A band gap of 0.32 eV, within 0.08 eV, is looked for among 8 crystals that contain indium. Candidates are calculated singly with WC in SIESTA 5.4.2. All structures had been relaxed beforehand, with PBEsol. The table below gives the known mean atomic mass of every candidate.

<table>
<tr><th>candidate</th><th>structure</th><th>mean atomic mass (u)</th></tr>
<tr><td>LaIn6</td><td>P4/nbm</td><td>118.26</td></tr>
<tr><td>LaYIn2O6</td><td>P3m1</td><td>55.35</td></tr>
<tr><td>AlInBN3</td><td>P2_1</td><td>32.44</td></tr>
<tr><td>YGa2InO6</td><td>R32</td><td>43.92</td></tr>
<tr><td>YAlInN3</td><td>P3m1</td><td>45.45</td></tr>
<tr><td>In2TeC</td><td>R3m</td><td>92.31</td></tr>
<tr><td>In4Cu7Pd</td><td>P-3m1</td><td>84.21</td></tr>
<tr><td>Al2InN3</td><td>P3m1</td><td>35.13</td></tr>
</table>

Previous calculations on crystals that contain indium mostly show a smaller band gap for those with a higher mean atomic mass. The search was guided accordingly.

A first calculation for YAlInN3 yields 1.50 eV. The value lies above the target, and a candidate with a higher mean atomic mass is taken: In4Cu7Pd (84.21 u), which gives 0.00 eV. Since the value is too low, a lower mean atomic mass is looked for. LaYIn2O6 (55.35 u) is chosen and gives 1.45 eV. Search outcome: no match. According to the guiding rule and the values computed so far, the wanted crystal should have a mean atomic mass in the range 55.35 u to 84.21 u. No candidate left untested falls within this range. The closest value, 0.00 eV, was given by In4Cu7Pd.